Which of the 12 crystals that contain zinc has a minimum direct gap of 2.94 eV, give or take 0.09 eV? I checked one candidate at a time with PBE calculations in VASP.

I have listed the formation energy for every candidate below, as known from earlier calculations.

| candidate | formation energy (eV/atom) |
|---|---|
| ZnIn2O4 (spinel) | −1.515 |
| Zn6Te2SeS3 (P3m1) | −0.615 |
| MgZn4Te5 (R3m) | −0.537 |
| Mg2ZnCdS4 (Cm) | −1.057 |
| TiZnO3 (R3c) | −2.368 |
| Ba2ZnB6O12 (R-3) | −2.514 |
| MgZnS2 (P3m1) | −1.099 |
| Zn3Sn5SeS7 (P3m1) | −0.445 |
| SrLaNbZnO6 (F-43m) | −2.687 |
| ZnIn2Se4 (I-4) | −0.598 |
| Zn3BeO4 (Cm) | −1.676 |
| Zn4GaInO7 (P6_3/mmc) | −1.545 |

For crystals that contain zinc, previous results suggest that the formation energy and the minimum direct gap mostly move in opposite directions. Candidates with a higher formation energy should therefore have a smaller minimum direct gap, and I chose on that basis.

Starting with Ba2ZnB6O12, I got a minimum direct gap of 5.16 eV.

Since the result was too high, I moved to a crystal with a higher formation energy, MgZnS2 (−1.099 eV/atom), and got 2.38 eV.

The last two results, joined by a straight line, point to a formation energy of about −1.384 eV/atom. Among those left, ZnIn2O4 is closest with −1.515 eV/atom. Its result was 1.17 eV.

The result for ZnIn2O4 moved away from the target, against the rule of thumb, so the formation energy is clearly not all that counts. Since the result was too low, I moved to a crystal with a lower formation energy, TiZnO3 (−2.368 eV/atom), and got 2.95 eV.

That matches the target of 2.94 eV, so the search among the crystals ended here after four runs.